This search looked among 11 crystals that contain indium for one with a minimum direct gap of 1.05 eV, within 0.10 eV. Candidates were calculated one after another using PBE0 in the unnamed plane-wave code. The structures used here had first been relaxed with PBE.

Each candidate's mean atomic mass was known beforehand, as listed here.

```
candidate,structure,mean atomic mass (u)
InAlN2,R3m,42.45
AlInCdO4,R3m,45.46
AlInO3,R32,37.96
Sc4AlInN6,C2/m,33.81
In2CS,R3m,68.43
Sc3Al2InN6,P4mm,32.31
In5AsP4,Imm2,77.29
Y2ScInN4,I4/mmm,49.20
ScInCdO4,R3m,48.03
Ga3InSb4,R3m,101.38
In3As2P,P3m1,87.55
```

The choice of the next candidate was guided by earlier results for crystals that contain indium: in these, a higher mean atomic mass was mostly found together with a smaller minimum direct gap.

1. The search began with AlInCdO4, whose minimum direct gap came out as 3.22 eV.
2. The value exceeded the target, so the search moved to a higher mean atomic mass, taking In3As2P (87.55 u). It gave 1.05 eV.

With this, the crystal matching 1.05 eV had been found, after two runs.